**Finding the strain along [010] under uniaxial stress that gives MgSn5O6 (Cm) the wanted effective hole mass**

This entry tracks the search for the strain along [010] under uniaxial stress that brings the effective hole mass of MgSn5O6 (Cm) to 1.088 mₑ, within 0.005 mₑ, using PBE calculations in GPAW. Keep in mind that results exist only at 0, +0.8, +1.6 and +2.4 %.

The search begins at 0 %, with a result of 1.058 mₑ.

At the end of the range, the first run gave a value that is too low. That leaves settings on one side only. Next is +0.8 %, which gives 1.087 mₑ. It is within the tolerance, so the search is done after two runs.